# Searching among crystals that contain barium for a target band gap

Which of these 8 crystals that contain barium has a band gap of 2.1 eV, within 0.1 eV? We calculate the band gap with PBEsol in the unnamed plane-wave code, one candidate at a time.

The following table gives the formation energy for each candidate, as obtained in earlier calculations.

| candidate | structure | formation energy (eV/atom) |
|---|---|---|
| Ba2ZrSnO6 | P4/mmm | -2.8631 |
| Ba2NbGaO6 | P4/mmm | -2.7391 |
| BaSrTi2O6 | R3m | -3.2350 |
| BaTiSe3 | cubic perovskite | -1.4641 |
| Ba3Ti2TaO9 | P-3m1 | -3.1899 |
| BaPb5 | P6/mmm | -0.2765 |
| BaTiO3 | P4mm | -3.2253 |
| BaPtSi3 | I4mm | -0.7069 |

The search is guided by a trend seen in earlier results for crystals that contain barium, where a higher formation energy mostly goes with a smaller band gap.

For BaTiSe3, our first candidate, the calculation gives 0.0 eV. To bring the result up, we pick a crystal with a lower formation energy, namely BaSrTi2O6 at -3.2350 eV/atom. The calculation gives 2.1 eV. This crystal meets the target of 2.1 eV within the tolerance, so it is the one we were looking for. The search took two runs.